# Searching crystals of space group Cm for a chosen band gap

We ask which of 10 crystals of space group Cm has a band gap of 2.653 eV, within 0.100 eV. The band gap is calculated with LDA in Quantum ESPRESSO, one candidate at a time. All calculations start from crystal structures that were first relaxed with PBE. The known mean atomic mass of each candidate is shown below.

```
candidate     mean atomic mass (u)
Hf2CN                           96
Rb6AlInO6                       54
Y2SiGeO7                        36
HfSi2SnO8                       40
Rb6AlTlO6                       60
Rb6AlGaO6                       50
Si3Ge5                          56
Ba3SrBr4O2                      85
Al2GaIn9As12                    86
Al3InO6                         29
```

Earlier results give a useful pointer here: among crystals of space group Cm, those with a higher mean atomic mass tend, in most cases, to have a smaller band gap.

1. The first candidate is Rb6AlTlO6, and its band gap comes out as 1.233 eV.
2. As the value is too low, the next candidate should have a lower mean atomic mass. For HfSi2SnO8, with 40 u, the calculation gives 2.671 eV.

That crystal meets the target within the tolerance, so the search concludes here, having taken two runs.